### On the share of Al replaced by Ga required for a given lattice parameter c of Al2AsP (Pmn2_1)

Calculations with PBEsol, performed in the unnamed code, are used to determine the share of Al replaced by Ga at which Al2AsP (Pmn2_1) attains a lattice parameter c of 5.545 Å, to within 0.001 Å. The set of settings at which calculations were possible is limited to 0, 25, 50, 75 and 100 %.

A first run is made at 75 %, giving 5.549 Å.

The result exceeds the target, but one run alone does not show which way to move. A second run at 100 % gives 5.542 Å.

No available setting meets the target. The target of 5.545 Å lies between the results for the neighbouring settings 75 % and 100 %, yet neither result falls within the tolerance. The closer of the two is 100 %, with 5.542 Å. Linear interpolation between them reaches the target at approximately 89 %.